Controlling the density of Zn3P2 (P4_2/nmc) through the biaxial strain in the (001) plane

The question addressed here was at which biaxial strain in the (001) plane the density of Zn3P2 (P4_2/nmc) would equal 4.850 g/cm³ to within 0.008 g/cm³. It was answered with r2SCAN calculations in VASP. The grid of settings comprised -3, -2, -1 and 0 % only.

The search began at -1 %, where the value was 4.743 g/cm³. The result was too low. It is known that stretching a crystal usually lowers its density. The search therefore moved to -3 %, and this run gave 4.852 g/cm³.

With this result inside the tolerance, the search ended. An interpolation of the results indicated that exactly 4.850 g/cm³ would be obtained at roughly -2.96 %.